### Finding the biaxial strain in the (110) plane that sets the mean nearest-neighbour distance of W (bcc)

Task: find the biaxial strain in the (110) plane at which W (bcc) has a mean nearest-neighbour distance of 2.708 Å, within 0.002 Å. The runs use PBEsol in SIESTA. The available settings are -1.5, -1, -0.5 and 0 %, and no others.

We begin at 0 % and get 2.735 Å.

The value so far is too high. We know that stretching a crystal usually moves its atoms apart. So the next setting is −1 %. It gives 2.708 Å.

The result is close enough to 2.708 Å. The search ends after two runs.